## Finding the share of S replaced by Se that gives Na3BS3 (C2/c) the wanted mean nearest-neighbour distance

The question here is what share of S replaced by Se brings the mean nearest-neighbour distance of Na3BS3 (C2/c) to 2.36 Å, to within 0.01 Å. Calculations with PET-OMat-S in UPET 0.3.1 answer it. For this check, the available settings are 0, 33.3, 66.7, 83.3 and 100 %, so the answer has to come from one of those.

The first calculation, at 33.3 %, gives 2.28 Å.

Below target. To see which way to go, the next run is at 83.3 %, with 2.36 Å. So 83.3 % it is, with 2.36 Å, close enough to 2.36 Å. That took two runs.